Target: mean nearest-neighbour distance of Ba2TiSnO6 (P4/mmm) equal to 2.186 Å ± 0.001 Å, varying the biaxial strain in the (001) plane. Method: rigid-ion Morse, run in LAMMPS. The set of permitted settings is restricted to 0, +1.5, +3 and +4.5 %.

The search begins at 0 %, where the value obtained is 2.173 Å. The setting +1.5 % is chosen next, since the value so far is too low and stretching a crystal usually moves its atoms apart. The calculation at +1.5 % gives 2.180 Å. A straight line through the last two runs reaches the target at about +2.8 %. The nearest available setting is +3 %, which gives 2.184 Å. The change was in the correct direction but too small. Continuing to +4.5 % gives 2.189 Å. Settings +3 % and +4.5 % are adjacent, and the target 2.186 Å falls between their results. Neither lies within the tolerance. Closest setting: +3 %, with 2.184 Å. Estimated setting for the target, by linear interpolation: about +3.6 %.

The table gives every run in order of execution.

| strain (%) | mean nearest-neighbour distance (Å) |
|---|---|
| 0 | 2.173 |
| 1.5 | 2.180 |
| 3 | 2.184 |
| 4.5 | 2.189 |